The volume per atom of crystals that contain lead and the search for a given value

Among 10 crystals that contain lead, I looked for one with a volume per atom of 21.3 Å³, within 0.4 Å³, calculating the volume per atom with PET-OMat-S in UPET for one candidate at a time. For all candidates the mean atomic mass was already available, as follows:

```
candidate          mean atomic mass (u)
SiGe2Pb (R3m)                      95.1
Ag2SnPbS4 (C2/m)                   83.7
Ag2SnPbSe4 (I-4)                  107.2
Al7Pb (P4/mmm)                     49.5
Ag2SiPbO4 (P-6m2)                  64.4
SnPbSeS (P4/mmm)                  109.2
CdPbSe2 (I4/mcm)                  119.4
BeCd2PbSe4 (Pmm2)                  94.6
Si2GePbO8 (P3m1)                   38.7
Pb5TeS4 (I4/m)                    129.2
```

In earlier results for crystals that contain lead, the mean atomic masses and volumes per atom mostly rise together, a higher mean atomic mass going with a larger volume per atom. I used this when choosing among the candidates. The search began with Pb5TeS4, which gave 28.8 Å³. As the value was too high, I moved to Ag2SnPbS4, whose mean atomic mass of 83.7 u is lower. It gave 21.5 Å³. This is the crystal sought. The search took two runs in total.